Using VASP 6.6.1 with r2SCAN, I searched for the share of Os replaced by Fe at which the extinction coefficient at 193 nm of In3Os (P4_2/mnm) comes to 2.51, within 0.01. Calculations were possible at 0, 25, 50 and 100 %, and at no other settings.

Starting at 50 % gives 2.48. The value is below the target, but one run says nothing about the slope. A second run at 25 % gives 2.52. This one is inside the tolerance, and the search ends with two runs.